**Share of Zn replaced by Cd needed for the target band gap of ZnTe (zinc blende)**

This report tracks a search for the share of Zn replaced by Cd that brings the band gap of ZnTe (zinc blende) to 1.63 eV within 0.04 eV, using HSE06@PBE in GPAW. Before these calculations, all structures had been relaxed with PBEsol. Runs are possible only at 0, 25, 50, 75 and 100 %.

Run 1 at 50 % gives 1.71 eV. Too high. One point gives no direction, so the second run is at 0 %, giving 2.23 eV. The change went the wrong way. Going to the other side, at 100 %, gives 1.47 eV. A linear estimate from the last two runs puts the target near 79 %. We run at 75 %, the closest available setting, and get 1.60 eV. The result meets the target of 1.63 eV within tolerance, and the search is complete.

Summary of all runs so far, in the order they were made:

```
share replaced (%)  band gap (eV)
50                           1.71
0                            2.23
100                          1.47
75                           1.60
```